Among 11 crystals of space group P2/m, the task is to identify a crystal whose mean nearest-neighbour distance equals 2.898 Å within 0.020 Å. Each candidate in turn is calculated with vdW-DF-C09 in SIESTA.

Each candidate's mean atomic mass is known from the outset and is listed below.

```
candidate	mean atomic mass (u)
ScAgBr4	79
ZrHf2SnS8	69
ZrHfSe4	98
ScAlCu2O4	33
HfPtS4	84
TaPt2SnSe8	110
BaZrAl4Si4	45
ZrHf2SnSe8	100
ZrHf2SnTe8	132
NbInP2I2	87
LuScIn2N4	63
```

For crystals of space group P2/m, it is known from earlier results that the mean atomic mass and the mean nearest-neighbour distance mostly rise together: those with a higher mean atomic mass tend to have a larger mean nearest-neighbour distance. This served as a guide in choosing.

1. The search begins with ZrHfSe4, for which the calculation gives 2.672 Å.
2. As this is below the target, the next candidate is ZrHf2SnTe8, whose mean atomic mass of 132 u is higher. Its calculation yields 2.892 Å.

The search is complete with ZrHf2SnTe8, which reaches 2.892 Å and so meets the target of 2.898 Å after two runs.